We want the biaxial strain in the (0001) plane at which the volume per atom of Cd2TeSe (P3m1) comes to 31.73 Å³, give or take 0.10 Å³. Calculations with PBEsol in GPAW should tell us. The settings available for runs are -1.5, 0, +1.5 and +3 %, and only those.

At 0 %, the first result is 30.88 Å³. So far the result is too low. We know that stretching a crystal usually gives it more volume, so that points to +1.5 % as the next setting. It gives 31.41 Å³. A linear estimate from the last two points puts the target near +2.4 %, so we run the closest setting, +3 %, and get 31.94 Å³. No setting hits the target. The target of 31.73 Å³ falls between the results for +1.5 % and +3 %, but neither lands within the tolerance. The closest is +3 %, at 31.94 Å³. A straight line between the two puts the target at roughly +2.4 %.